Which biaxial strain in the (010) plane gives MgSiN2 (Pna2_1) a volume per atom of 10.733 Å³? A deviation of up to 0.020 Å³ is accepted. The volume per atom is calculated with r2SCAN in the unnamed plane-wave code. The choice of setting is limited to -1, 0, +1 and +2 %.

The first setting tried is -1 %. It yields 10.478 Å³. The value so far is too low. Since stretching a crystal usually gives it more volume, the next setting is 0 %. It gives 10.599 Å³. The linear estimate from the last two runs is about +1.1 %. We take +1 %, the nearest available, and obtain 10.726 Å³. Close enough to the target of 10.733 Å³. The search ends after three runs.